# Finding a crystal with a given minimum optical phonon frequency among crystals of space group R3m

Among 10 crystals of space group R3m, one with a minimum optical phonon frequency of 117 cm⁻¹, within 2 cm⁻¹, was to be found. Candidates were calculated one at a time with PET-OMAD-S in UPET. The mean atomic mass is already known for every candidate and is listed below:

| candidate | mean atomic mass (u) |
|---|---|
| TiNbN2 | 42 |
| Ga5In2As7 | 79 |
| Zr3HfWC5 | 70 |
| InAuTe2 | 142 |
| Al5Sb4P | 65 |
| AgSbSeS | 85 |
| Ga7Sb4As3 | 86 |
| Na4HgRh2Si | 66 |
| ZnCd3SeS3 | 72 |
| GaTlAsP | 95 |

Among crystals of space group R3m, earlier results indicate that the minimum optical phonon frequency is mostly lower where the mean atomic mass is higher. This served as a guide in the search.

The first calculation was done for Ga5In2As7 and gave a minimum optical phonon frequency of 28 cm⁻¹. To bring the result up, TiNbN2 was taken next, as its mean atomic mass of 42 u is lower. It gave 118 cm⁻¹. The tolerance is met, so this is the crystal that was being looked for.